Finding the biaxial strain in the (100) plane that gives Ga3AlN4 (Cm) the wanted volume per atom

At which biaxial strain in the (100) plane does the volume per atom of Ga3AlN4 (Cm) reach 11.617 Å³, within 0.030 Å³? To answer this, we ran PET-MAD-S 1.6 calculations in UPET. The available runs cover 0, +1, +2 and +3 %, and nothing in between or beyond.

The first run, at 0 %, gives 11.130 Å³. The value so far is too low. Since stretching a crystal usually gives it more volume, the next setting to try is +2 %, which gives 11.468 Å³. Going by a straight line through the last two runs, the target should be at about +2.9 %. Running at the nearest setting, +3 %, gives 11.634 Å³. That counts as a match for the target, and the search ends here after three runs.